## Finding a crystal with a chosen elastic constant C13 among crystals that contain oxygen

This section searches 13 crystals that contain oxygen for one with an elastic constant C13 of 76.75 GPa. A deviation of 5.00 GPa is allowed. Each candidate is calculated separately with SevenNet-l3i5+D3(BJ) in SevenNet. We begin with known values. The following table gives the volume per atom of each candidate from earlier calculations.

<table>
<tr><th>candidate</th><th>volume per atom (Å³)</th></tr>
<tr><td>Sr2HfTiO6 (P4mm)</td><td>13.110</td></tr>
<tr><td>Zn2GeSnO6 (R3)</td><td>10.649</td></tr>
<tr><td>Zr2GeO6 (P-3m1)</td><td>10.591</td></tr>
<tr><td>GaInCu2O4 (P-3m1)</td><td>12.447</td></tr>
<tr><td>LiNbAgSbO6 (R3)</td><td>11.502</td></tr>
<tr><td>HfSi2SnO8 (I-4m2)</td><td>10.826</td></tr>
<tr><td>ZrHfGe2O8 (I-4)</td><td>10.539</td></tr>
<tr><td>CO2 (P4_2/mnm)</td><td>14.340</td></tr>
<tr><td>MgSn2PbO4 (I4mm)</td><td>18.054</td></tr>
<tr><td>MgCd4O5 (R3m)</td><td>15.798</td></tr>
<tr><td>ScZnInO4 (R3m)</td><td>12.837</td></tr>
<tr><td>ZrGeO4 (I4_1/amd)</td><td>12.010</td></tr>
<tr><td>BaCaHf2O6 (P4/mmm)</td><td>14.100</td></tr>
</table>

Among crystals that contain oxygen, a larger volume per atom mostly goes with a lower elastic constant C13. This is known from earlier results. It helps us choose the next candidate.

The first crystal to be calculated is ScZnInO4. It gives 90.40 GPa.

The value lies above the target. A crystal with a larger volume per atom is therefore next. This is Sr2HfTiO6, at 13.110 Å³. The result is 84.69 GPa.

The last result is above the target. So I looked for a larger volume per atom. BaCaHf2O6 has a volume per atom of 14.100 Å³ and gives 76.84 GPa.

The result lies within the tolerance. This crystal is the answer, found after three runs.